# Setting the minimum direct gap of Tl4O3 (single layer) by adjusting the biaxial strain in its plane

The aim is to find the biaxial strain in its plane giving Tl4O3 (single layer) a minimum direct gap of 1.194 eV, accurate to 0.001 eV. Each run is an LDA calculation in VASP. Structures were not relaxed in these runs but taken from a prior relaxation with PBEsol. The set of possible runs is fixed: -2, -1, 0, +1 and +2 %.

We start at 0 %, which gives 1.215 eV.

Too high, then, and with one run there is no telling which direction helps. A run at +2 % follows and yields 1.194 eV. This meets the target of 1.194 eV within the tolerance, so no further runs are needed.